To find the biaxial strain in the (010) plane that brings the in-plane stress of Ti2Al3Cu (Cm) to -2.284 GPa (within 0.200 GPa), I ran a series of MACE-MPA-0 calculations in MACE 0.3.16. I can only run the calculations at -1.5, -0.75, +0.75 and +1.5 %, so the answer has to come from one of those settings.

First I tried +0.75 %. That gives 1.044 GPa. At this point the value is too high. Since more stretching needs more tensile stress, I moved to -0.75 %, which gave -1.136 GPa.

The straight line through the last two results hits the target around -1.54 %. The closest setting is -1.5 %, and that gives -2.380 GPa. With -2.380 GPa at -1.5 %, the target of -2.284 GPa is met after three runs.